Question: which of 11 crystals of four elements has a volume per atom of 12.0 Å³, within 0.5 Å³? Method: WC in SIESTA, one candidate per run. Each candidate is listed below with its mean atomic mass, which is already known.

| candidate | mean atomic mass (u) |
|---|---|
| Ba2ZrHfO6 (Fm-3m) | 64 |
| La3TiBi2O9 (Cmmm) | 68 |
| Ca2TiPbO6 (Fm-3m) | 43 |
| Hf2GeSnO8 (Cmm2) | 56 |
| Mg5HgSe2S4 (P3m1) | 51 |
| Al2Ga3InN6 (P31m) | 38 |
| CsRbHfF6 (P3m1) | 57 |
| Sc2AlInO6 (R3) | 33 |
| Ba2CaB2O6 (R-3m) | 39 |
| Zn2SiSnBi4 (I-4) | 139 |
| NaLiSc2O4 (C2/m) | 23 |

For crystals of four elements, the mean atomic mass and the volume per atom mostly rise together. Earlier results show this. The choice of the next candidate follows it. Ba2CaB2O6 is calculated first. It gives 13.5 Å³. Above the target. The search turns to Sc2AlInO6, whose mean atomic mass is 33 u, a lower value. Its result is 11.1 Å³. This is too low. A crystal with a higher mean atomic mass is next: Al2Ga3InN6, with 38 u. It gives 11.8 Å³. The search ends with this crystal, after three runs. Its result is within the tolerance.